Adjusting pressure to reach a target lattice parameter a in Ge (P6_3/mmc)

Goal: find the pressure at which the lattice parameter a of Ge (P6_3/mmc) equals 3.91 Å to within 0.01 Å. Method: Tersoff calculations in LAMMPS 22 Jul 2025. Runs can be done at 0, 1.5, 3 and 6 GPa, and at no other setting.

The first run, at 3 GPa, gives 3.95 Å.

At this point the result is too high. It is known that pressure usually shortens the lattice parameters. Applying this, the next setting is 6 GPa, and the run gives 3.91 Å.

No further runs are needed, because this value is within the tolerance. In total, the search took two runs.